# The mean nearest-neighbour distance of crystals that contain magnesium: a screening for a target value

Among 12 crystals that contain magnesium, the aim is to find one with a mean nearest-neighbour distance of 2.52 Å, within 0.04 Å. The mean nearest-neighbour distance is calculated with rev-vdW-DF2 in VASP, one candidate at a time.

For each candidate the mean atomic mass is known in advance, as listed below.

\begin{tabular}{lrr}
\hline
candidate & structure & mean atomic mass (u) \\
\hline
MgRuAs2 & R3m & 68.80 \\
MgSnS3 & R3m & 47.84 \\
MgTiSe3 & P4mm & 61.82 \\
MgPb2S3 & P-3m1 & 89.15 \\
Ca2MgSe3 & Immm & 56.90 \\
MgSi2GeO6 & R3 & 24.91 \\
MgSi2 & rutile & 26.82 \\
MgBr2 & CdI2 type & 61.37 \\
Mg2ZnCdO4 & P4mm & 36.30 \\
Ca2MgS3 & Immm & 33.44 \\
MgPbSe2 & P-6m2 & 97.36 \\
MgNiSn2H6 & Amm2 & 32.65 \\
\hline
\end{tabular}

The choice among candidates rests on a trend seen earlier for crystals that contain magnesium. There, a larger mean nearest-neighbour distance mostly accompanies a higher mean atomic mass. The calculation begins with Ca2MgSe3 and yields 2.84 Å. This result is too high. A crystal with a lower mean atomic mass is taken next. This is Mg2ZnCdO4, with a mean atomic mass of 36.30 u, and it gives 2.05 Å. Fitting a straight line through the last two results points to a mean atomic mass of about 48.56 u. MgSnS3 is the closest candidate left, at 47.84 u, and gives 2.53 Å. This crystal meets the target of 2.52 Å within the tolerance. Three runs were needed in total.